We search 10 single layers for a minimum direct gap of 1.743 eV, within 0.090 eV, and calculate the minimum direct gap for one candidate at a time with r2SCAN+D3(BJ)-ATM in the unnamed code.

Earlier calculations supply the mean nearest-neighbour distance for all candidates, and I list them here.

```
candidate     mean nearest-neighbour distance (Å)
GaS                                        2.3277
WMoSe4                                     2.5262
HfTeSe                                     2.7425
ZrHfSn2S8                                  2.5389
ZrS3                                       2.3367
Bi2Sb2Te3Se3                               2.9033
ScSbTe2Se                                  2.8476
CdMoTeO6                                   1.8600
CaBiS2F                                    2.4949
MoS2                                       2.4022
```

For single layers, earlier results link a larger mean nearest-neighbour distance to a smaller minimum direct gap in most cases, and this guides the choice. For the first candidate, WMoSe4, we obtain 1.592 eV. To raise the result, we look for a crystal with a smaller mean nearest-neighbour distance. CaBiS2F, at 2.4949 Å, gives 0.997 eV. Instead of approaching the target, the result for CaBiS2F moves away from it. So the mean nearest-neighbour distance is only part of the picture, and we carry on. With the result below the target, we turn to a smaller mean nearest-neighbour distance. The candidate GaS has a mean nearest-neighbour distance of 2.3277 Å and gives 3.259 eV. A linear estimate from the last two results points to a mean nearest-neighbour distance of about 2.4398 Å. MoS2 comes closest among those left, with 2.4022 Å, and gives 1.803 eV. The search stops here, after four runs, because this crystal meets the target closely enough.